My aim was a crystal with a formation energy of -0.4614 eV/atom, within 0.0200 eV/atom, chosen from 10 crystals that contain arsenic. I calculated each candidate's formation energy in turn with MACE-MPA-0+D3(BJ) in MACE.

For each candidate, the volume per atom is known from earlier calculations. Here are the values.

```
candidate   structure  volume per atom (Å³)
Ca3Ag3As2P      P-62m                 20.29
Ga3AsP2         I-4m2                 21.09
In5AsP4          Imm2                 26.43
Al8AsP7            Cm                 20.42
Ga6SbAsP4          Cm                 21.86
Al5GaAs4P2         Cm                 21.83
Al5SbAs2P2        R3m                 22.58
Al6SbAsP4          Cm                 21.75
In6SbAsP4          Cm                 27.51
Ga4As3P          Pmm2                 22.16
```

Earlier results for crystals that contain arsenic show that those with a larger volume per atom mostly have a higher formation energy, and I used this to guide my choice. I began with Al8AsP7 and got -0.5652 eV/atom. That is too low, so next comes a crystal with a larger volume per atom: Al6SbAsP4, with 21.75 Å³. It gives -0.4565 eV/atom. The result for Al6SbAsP4 is -0.4565 eV/atom, close enough to -0.4614 eV/atom, after two runs in total.